Screening crystals that contain indium by band gap

We search 12 crystals that contain indium for a band gap of 2.5 eV, within 0.1 eV. Candidates are calculated one by one with HSEsol in the unnamed code. PBEsol was used for the relaxation that preceded these calculations. We already have the mean atomic mass for all candidates. The table lists it.

| candidate | mean atomic mass (u) |
|---|---|
| GaInBiAs (R3m) | 117.11 |
| YSc2In2N5 (C2/m) | 47.85 |
| GaIn2N3 (P3m1) | 56.90 |
| In2AsN (R3m) | 79.64 |
| GaInO3 (R3) | 46.51 |
| Al3In2As4P (Imm2) | 64.12 |
| GaInSbAs (P3m1) | 95.31 |
| Al2GaIn2Sb5 (R3m) | 96.21 |
| InNi2PO6 (R3) | 35.92 |
| GaInCu2Se4 (I-4) | 78.44 |
| In2O3 (Ia-3) | 55.53 |
| Y2Sc2In3N7 (Imm2) | 50.73 |

For crystals that contain indium, earlier results show that a higher mean atomic mass mostly goes with a smaller band gap. This guides the choice.

First comes GaInSbAs, with a result of 0.4 eV. The result falls short of the target, so a lower mean atomic mass is needed. In2O3 has 55.53 u and gives 2.5 eV. The target was 2.5 eV, and this crystal meets it. We stop after two runs.